## A screen of crystals of four elements by band gap

Among 10 crystals of four elements, the search looks for one with a band gap of 0.351 eV (within 0.030 eV). Each candidate is calculated separately with LDA (VWN) in FLEUR. The crystal structures had been relaxed with rVV10 before these calculations were made. For every candidate, the mean atomic mass is already known. It is given in the following table.

| candidate | mean atomic mass (u) |
|---|---|
| Sc2Ge2Se3S2 (P-3m1) | 59.58 |
| Sn4TeSeS2 (Pm) | 93.19 |
| In2GeSb2Te7 (P3m1) | 119.92 |
| PbAs2Te2S2 (R-3m) | 96.62 |
| GeBi2Sb2Te7 (P3m1) | 135.61 |
| GeBiSb3S7 (P3m1) | 72.61 |
| WMoTe2S2 (P-6m2) | 99.85 |
| In2GeBi2Te7 (P-3m1) | 134.45 |
| InGeSb3S7 (P3m1) | 64.76 |
| WMoSe3S (P3m1) | 91.46 |

Among crystals of four elements, earlier results suggest that the band gap mostly falls as the mean atomic mass rises. The search uses this to choose the next candidate.

For the first candidate, In2GeBi2Te7, the calculation gives 0.000 eV. The last result is too low, so a crystal with a lower mean atomic mass is next: WMoTe2S2, whose mean atomic mass is 99.85 u. It gives 0.000 eV. Too low, so the next choice is InGeSb3S7, whose mean atomic mass is lower (64.76 u). The result is 0.481 eV. A linear estimate from the last two results places the target near a mean atomic mass of 74.24 u. The closest remaining candidate is GeBiSb3S7, at 72.61 u. It gives 0.360 eV. This is the crystal that was looked for, found after four runs.